Screening of crystals of three elements for a target Fermi velocity

Which of 12 crystals of three elements has a Fermi velocity of 8.749 ×10⁵ m/s, within 0.300 ×10⁵ m/s, is determined by calculating the Fermi velocity for one candidate at a time with PBEsol in GPAW 26.7.0. Earlier calculations give the mean nearest-neighbour distance of every candidate, as listed in the following table.

| candidate | structure | mean nearest-neighbour distance (Å) |
|---|---|---|
| TiCrC2 | R-3m | 2.06 |
| CdAuSb | half-Heusler | 2.84 |
| Ti2CuIr | P4/mmm | 2.64 |
| InCuAu | half-Heusler | 2.68 |
| InAgAu2 | F-43m | 2.86 |
| LiMoC2 | R-3m | 2.14 |
| MgGaNi2 | Heusler | 2.53 |
| LiAg2Ge | Heusler | 2.73 |
| LaZnPt2 | P4/mmm | 2.80 |
| Fe2PdPt | Pmmm | 2.66 |
| MnCo2Sn | Heusler | 2.56 |
| PtSiGe | I-4m2 | 2.57 |

Among crystals of three elements, a larger mean nearest-neighbour distance has mostly gone with a higher Fermi velocity in earlier results. The choice of candidate is guided by this. A value of 4.424 ×10⁵ m/s is calculated for the first candidate, LiMoC2. With the result too low, MgGaNi2 is calculated next, as its mean nearest-neighbour distance of 2.53 Å is larger. The value obtained is 5.413 ×10⁵ m/s. As the last value lies below the target, LaZnPt2, with a larger mean nearest-neighbour distance of 2.80 Å, follows. It yields 6.192 ×10⁵ m/s. A larger mean nearest-neighbour distance is sought because the last value is too low. The candidate InAgAu2 (2.86 Å) is taken and gives 13.280 ×10⁵ m/s. By linear estimate, the target corresponds to a mean nearest-neighbour distance of about 2.82 Å. The next candidate is therefore CdAuSb, whose mean nearest-neighbour distance is 2.84 Å. It gives 9.174 ×10⁵ m/s. For the target of 8.749 ×10⁵ m/s, the mean nearest-neighbour distance of the wanted crystal is placed between 2.80 Å and 2.84 Å by the results so far and the search rule. No remaining candidate was found in this range. Of the five runs made, the closest result was given by CdAuSb, at 9.174 ×10⁵ m/s.